Among 9 crystals that contain silicon, one is sought whose elastic constant C13 equals 146.7 GPa within 4.0 GPa. Each candidate is calculated in turn with PET-OMat-S in UPET 0.3.1. The following table summarizes the formation energy of the candidates, as obtained in earlier calculations.

| candidate | structure | formation energy (eV/atom) |
|---|---|---|
| Co4NiSi10 | R-3m | -0.44 |
| Co2PdRuSi8 | R3m | -0.35 |
| TaSiC2 | P-6m2 | 0.29 |
| Ni2RuSi6 | P-3m1 | -0.35 |
| ZnCuAgSiTe4 | I-4 | -0.17 |
| VSi4C5 | R3m | -0.13 |
| NbSi3C4 | P3m1 | -0.04 |
| BaSiBH | P3m1 | -0.11 |
| Pd6Si2Ge | P-62m | -0.62 |

Earlier results for crystals that contain silicon indicate that the formation energy and the elastic constant C13 mostly move in opposite directions. Candidates with a higher formation energy are therefore expected to have a lower elastic constant C13.

The search begins with BaSiBH, and the calculation gives 34.4 GPa.

Because the last result is too low, the search moves to a crystal with a lower formation energy, namely Pd6Si2Ge (-0.62 eV/atom). The result is 153.4 GPa.

This is too high, so the next candidate should have a higher formation energy: Co4NiSi10, with -0.44 eV/atom. It gives 117.1 GPa.

The search ended without a match. Judging from the results so far and the rule that guided the search, the sought crystal should have a formation energy between -0.62 eV/atom and -0.44 eV/atom, but none of the untried candidates falls in that range. The closest result, 153.4 GPa, belonged to Pd6Si2Ge.